Task: set the biaxial strain in the (001) plane so that the mean nearest-neighbour distance of Co2Pt3Si10 (I4/mmm) is 2.3659 Å, within 0.0020 Å. Method: r2SCAN. Program: VASP 6.6.1. The choice of setting is limited to -2.4, -1.2, 0, +1.2 and +2.4 %.

Run 1 is at 0 %. It gives 2.3727 Å. The value is too high. We know that stretching a crystal usually moves its atoms apart. So we move to -1.2 %. The result is 2.3656 Å. This is within the tolerance. The search ends.